Tuning the density of Ta7NbC2N2 (Pm) by biaxial strain in the (010) plane

This search looks for the biaxial strain in the (010) plane at which Ta7NbC2N2 (Pm) has a density of 15.247 g/cm³, within 0.030 g/cm³. Each run uses PBEsol in the unnamed code. Runs are available only at -3.6, -2.4, -1.2 and 0 %.

The first setting is 0 %. It gives 14.540 g/cm³.

So far the result is too low. Because stretching a crystal usually lowers its density, the search moved to -2.4 %. That run gave 14.992 g/cm³.

From a straight line through the last two runs, the target lies at about -3.8 %. At -3.6 %, the nearest setting, the result is 15.230 g/cm³.

The search finished after three runs. The last result is within the tolerance.

The following table gives every run from the text above. The rows follow the order of the runs.

| strain (%) | density (g/cm³) |
|---|---|
| 0 | 14.540 |
| -2.4 | 14.992 |
| -3.6 | 15.230 |